## Matching a wanted maximum atomic spin moment across films with (001) faces that contain nickel

The task: find one of 13 films with (001) faces that contain nickel whose maximum atomic spin moment is 3.0 μB, within 0.1 μB. We calculate candidates one by one with r2SCAN in VASP. Before these calculations we relax all structures with PBEsol.

Earlier work gives us the density of states near the Fermi level for all candidates. The table collects them.

```
candidate        crystal structure                     film  DOS within 0.2 eV of the Fermi level (states/eV per atom)
Fe2CoNi(001)                  Cmcm                    4.0 Å                                                        0.5
NiPd3(001)                    C2/c                    6.6 Å                                                        1.0
FeNi2(001)                    P2/m                   18.1 Å                                                        0.8
CoNi4(001)                    C2/m                   10.5 Å                                                        1.2
Ni5Pd(001)                    P2/m                   12.2 Å                                                        1.2
Ni2PdPt(001)                     –   9 Å, Pt at the surface                                                        0.8
Ni2CuPt(001)                     –   8 Å, Pt at the surface                                                        1.0
Co2NiCu2(001)                 Immm                   18.6 Å                                                        0.8
Ni(001)                        fcc                   12.1 Å                                                        1.3
Co4Ni(001)                    Immm                   18.3 Å                                                        0.9
Co2Ni2CuPt(001)                  –  10 Å, Cu at the surface                                                        0.8
Ni3S2O(001)                      –   14 Å, O at the surface                                                        0.5
Co3Ni2Pt(001)                    –  10 Å, Co at the surface                                                        0.9
```

Earlier results for films with (001) faces that contain nickel show that those with a higher density of states near the Fermi level mostly have a smaller maximum atomic spin moment. We use this to guide the choice.

Candidate one is CoNi4(001). The calculation gives 1.9 μB. The result lies below the target. The next candidate needs a lower density of states near the Fermi level. We take Co4Ni(001) (0.9 states/eV per atom) and get 2.0 μB. Too low. Fe2CoNi(001) has a lower density of states near the Fermi level, 0.5 states/eV per atom. Its result is 3.1 μB. This is within the tolerance of the target, and the search stops after three runs.